A crystal with a net spin moment per atom of 1.089 μB (tolerance 0.030 μB) is sought among 9 crystals of the NiAs type. Each candidate is calculated in turn, using PBE in FLEUR. Relaxation of the structures had been done with PBEsol in advance.

The table below lists the density of states near the Fermi level for each candidate, as obtained in earlier calculations.

```
candidate  DOS within 0.2 eV of the Fermi level (states/eV per atom)
CrSe                                                             0.7
CrAs                                                             0.6
FeAs                                                             0.9
VSe                                                              0.9
MnAs                                                             0.7
CoPt                                                             1.0
CrTe                                                             0.7
CoPd                                                             1.0
CoAg                                                             1.0
```

Among crystals of the NiAs type, earlier results indicate that a higher density of states near the Fermi level mostly goes with a smaller net spin moment per atom. The choice of candidates was guided by this.

Starting with CrTe, a net spin moment per atom of 1.712 μB is obtained. Too high. Next is CoPt, whose density of states near the Fermi level is higher (1.0 states/eV per atom). Result: 1.093 μB. This result meets the target of 1.089 μB, so the crystal sought has been found, after two runs.